Which pressure brings the lattice parameter c of W2Se3S (P-3m1) to its target value

For W2Se3S (P-3m1) we set out to find the pressure at which its lattice parameter c reaches 23.58 Å, within 0.02 Å, by calculation with GFN1-xTB in tblite. Our runs are restricted to 0, 0.5, 1 and 1.5 GPa, which means any answer must come from among these points.

At 0 GPa, the first calculation returned 23.91 Å. The value obtained so far was too high, and since pressure usually shortens the lattice parameters, the search moved to 0.5 GPa, which gave 23.79 Å.

Following a straight line through the previous two results, we expected to meet the target at about 1.37 GPa. The closest available setting, 1.5 GPa, gave 23.58 Å. The result matches the target of 23.58 Å within the tolerance, and with three runs made the search was finished.